What biaxial strain in the (0001) plane brings Hf2CN (R-3m) to the wanted in-plane stress

Problem: find the biaxial strain in the (0001) plane for which the in-plane stress of Hf2CN (R-3m) is 2.69 GPa, within 0.60 GPa. Method: calculations with PBEsol, carried out in VASP 6.6.1. Runs are possible at -1, -0.5, +0.5 and +1 % and at no other setting.

Starting at -0.5 %, we obtain -2.87 GPa. The value so far is too low. Since more stretching needs more tensile stress, the next setting to try is +0.5 %, which gives 2.77 GPa. That result is close enough to 2.69 GPa, and the search stops after two runs. The exact value of 2.69 GPa would lie at about +0.486 %, by interpolation between the runs.